We sought the pressure at which the lattice parameter a of AlP (zinc blende) reaches 5.3670 Å to within 0.0060 Å, using RPBE+D3 calculations in VASP. Runs are available at 0, 1.5, 3 and 6 GPa and at no other settings.

An initial calculation at 3 GPa returned 5.4194 Å.

It is known that pressure usually shortens the lattice parameters. With the current value too high, the search moved to 6 GPa, where the result was 5.3676 Å.

The result is within the tolerance, and no further runs were needed. In total the search took two runs.